The strain along [001] under uniaxial stress at which the minimum direct gap of Zn2SeS (P-4m2) attains 2.629 eV, to within 0.007 eV, is to be determined. For this purpose, calculations are carried out with GLLB-SC using GPAW 26.7.0. Prior to these calculations, the structures had been relaxed with PBE. The settings open to calculation are restricted to -1.2, 0, +1.2 and +2.4 %.

A value of 2.581 eV results from the first run, at +1.2 %. This value is too low. Since a single run does not show in which direction to proceed, a second run is made at +2.4 %. It gives 2.531 eV. A straight line through the last two runs reaches the target at about 0.0 %. The nearest available setting is 0 %, which gives 2.629 eV. Since this falls within the tolerance, the search is complete, three runs having been made.